Calculations with PET-OMat-S, performed in UPET, are used to find the biaxial strain in the (001) plane that brings the mean nearest-neighbour distance of Y3TaO7 (Cmcm) to 2.118 Å within 0.001 Å. The set of settings for which runs are possible is limited to -2, -1, 0, +1 and +2 %.

A first run at 0 % gives 2.104 Å. It is known that stretching a crystal usually moves its atoms apart. With the value so far too low, +2 % was therefore calculated next, giving 2.118 Å. Since the deviation from 2.118 Å is within the tolerance, this setting was accepted and the search was terminated after two runs.